The question was at which strain along [001] under uniaxial stress the density of Fe2Ni3PdPt2 (Pmm2) comes to 12.54 g/cm³, within 0.02 g/cm³. We answered it with PET-OMat-S calculations in UPET 0.3.1. Only the settings -4.5, -3, -1.5 and 0 % can be computed.

We started at -4.5 % and obtained 12.89 g/cm³. So far the result is too high. It is known that stretching a crystal usually lowers its density. The search therefore moves to -3 %. There the value is 12.84 g/cm³. The last step went the right way but not far enough, so the next run was at 0 %, further on. It gave 12.53 g/cm³. This lies within the tolerance of the target value. No further runs are needed. Interpolating between the runs, exactly 12.54 g/cm³ would be reached at about -0.10 %.

The table below lists all runs described above in the order in which they were performed.

| strain (%) | density (g/cm³) |
|---|---|
| -4.5 | 12.89 |
| -3 | 12.84 |
| 0 | 12.53 |